### Selection of crystals of space group Cm by effective electron mass

The search seeks, among 11 crystals of space group Cm, one with an effective electron mass of 0.16 mₑ to within 0.01 mₑ, calculating each candidate in turn with r2SCAN+D4 in VASP 6.6.1. Before these calculations, the structures were relaxed with r2SCAN. Earlier calculations provide the band gap for every candidate, as shown below.

| candidate | band gap (eV) |
|---|---|
| Cd3HgS4 | 1.06 |
| Mg5Te3Se2 | 2.83 |
| Al3SbAs2 | 1.33 |
| Cd5Te3Se2 | 0.96 |
| ZnCd9Hg2S12 | 1.27 |
| Mg2ZnCd2O5 | 1.31 |
| Zn5Te3Se2 | 1.59 |
| MgCd2HgTe2S2 | 0.48 |
| ZnCd3S4 | 1.73 |
| Zn2Cd9HgS12 | 1.50 |
| Al2GaCd3As3Se3 | 1.31 |

The choice is guided by earlier results for crystals of space group Cm, in which the effective electron mass is mostly larger where the band gap is larger.

Calculation begins with Al2GaCd3As3Se3, whose effective electron mass is 0.10 mₑ. To raise the result, ZnCd3S4, with a larger band gap of 1.73 eV, is calculated next: 0.17 mₑ. This crystal is therefore the one sought, and the search ends.